### ScInO3 (R32): adjusting the biaxial strain in the (0001) plane to obtain a set minimum direct gap

For ScInO3 (R32), the biaxial strain in the (0001) plane was varied to bring the minimum direct gap to 3.001 eV, within 0.020 eV. Each run was a PW91 calculation in GPAW 26.7.0. All crystals had first been relaxed with r2SCAN, and these structures were then used for the calculations. Runs were possible only at the settings -1, 0, +1 and +2 %, so the calculations were limited to these values.

The search began at 0 %, with a result of 3.170 eV.

The value was above the target. Since one run could not show the direction, a second run was made at −1 %, which gave 3.300 eV.

A linear estimate based on the last two runs gave about +1.3 %. The run at the nearest available setting, +1 %, gave 3.014 eV.

Since this lay within the tolerance, no further runs were needed, and three runs had been made in total.

The table below gives every run that was made, in the order in which it was done.

| strain (%) | minimum direct gap (eV) |
|---|---|
| 0 | 3.170 |
| −1 | 3.300 |
| 1 | 3.014 |